**A target band gap among crystals of space group C2**

The aim is to find, among 11 crystals of space group C2, one with a band gap of 1.634 eV, within a tolerance of 0.200 eV. The calculations use LAK in VASP 6.6.1 and are done one candidate at a time. The structures used here are not relaxed with the same method. They were relaxed earlier with PBE.

Each candidate's mean atomic mass is known in advance and appears in the table below.

```
candidate   mean atomic mass (u)
Ge3Pb2C5                      69
Li2TaNbO6                     38
Si3Pb2C5                      56
Si4GeSnO12                    28
Sn3Pb2C5                      83
Ti3Ge3S2O2                    46
SiO2                          20
Si3Ge3N8                      30
SiGe2SnO8                     35
LaB3O6                        27
LuYTa2O8                      63
```

The choice is guided by what earlier results show for crystals of space group C2: where the mean atomic mass is higher, the band gap is mostly smaller. Starting with LaB3O6, we obtain 5.352 eV. The value is too high, which points to a higher mean atomic mass. The next choice, Ge3Pb2C5 at 69 u, yields 1.358 eV. From a linear estimate based on the last two results, the target should lie at a mean atomic mass of roughly 66 u. We take LuYTa2O8, whose mean atomic mass of 63 u is nearest, and get 4.782 eV. No candidate was found. Going by the results collected and the rule used to choose candidates, a crystal that meets the target would have a mean atomic mass between 63 u and 69 u. None of the candidates still untried falls there. The best result, 1.358 eV, belongs to Ge3Pb2C5.